## Pressure and the Fermi velocity of Ru (hcp)

We seek the pressure at which Ru (hcp) has a Fermi velocity of 7.19 ×10⁵ m/s, within 0.01 ×10⁵ m/s. The answer comes from LDA calculations in FLEUR. Before these calculations, the structures were relaxed with a different method, PBEsol. We can compute results at 0, 2, 4, 6 and 8 GPa, and at no other setting.

The search begins at 0 GPa, with a result of 7.03 ×10⁵ m/s. The search started from an extreme setting. That run gave a value that was too low. All remaining settings therefore lie on one side. The next choice was 4 GPa, which gave 7.14 ×10⁵ m/s. A straight line through the last two runs reaches the target at about 5.8 GPa. The nearest available setting is 6 GPa. It gives 7.19 ×10⁵ m/s. This matches the target within the tolerance, so the search ends after three runs.